**Basal-plane product of resistivity and mean free path of Nb2C (CdI2 type) as a function of pressure**

Question: at which pressure does the basal-plane product of resistivity and mean free path of Nb2C (CdI2 type) reach 16.9 ×10⁻¹⁶ Ω m², within 0.2 ×10⁻¹⁶ Ω m²? Answered by calculations with PBEsol in the unnamed code. Given: calculations can be carried out at 0, 3, 6 and 12 GPa and at no intermediate or further setting.

First result, at 0 GPa, is 19.0 ×10⁻¹⁶ Ω m². Since the first run already sat at an end of the range and came out too high, every remaining candidate lies on one side of it. Next: 3 GPa. Result: 17.6 ×10⁻¹⁶ Ω m². Not yet at the target, though moving toward it. Run at 12 GPa: 15.5 ×10⁻¹⁶ Ω m². The last two runs, joined by a straight line, put the target near 6.0 GPa. Run at 6 GPa, the closest available: 16.9 ×10⁻¹⁶ Ω m². This is close enough to the target, and the search ends here after four runs.